### The mean nearest-neighbour distance of TiSiO4 (P-3m1) versus the pressure, and where it meets the target

Using PBE in Quantum ESPRESSO, I searched for the pressure at which TiSiO4 (P-3m1) has a mean nearest-neighbour distance of 1.682 Å, within 0.002 Å. As for the grid, it covers 0, 2, 4, 6 and 8 GPa and nothing in between, since no other settings could be run.

I began at 0 GPa and got 1.698 Å. Given that pressure usually brings the atoms closer together and that the result is too high, 2 GPa is next. That run returned 1.689 Å. Based on a straight line through the previous two runs, about 3.6 GPa should do it. Running at 4 GPa, the nearest option, gives 1.681 Å. With that, the target is met within tolerance and no further runs are needed.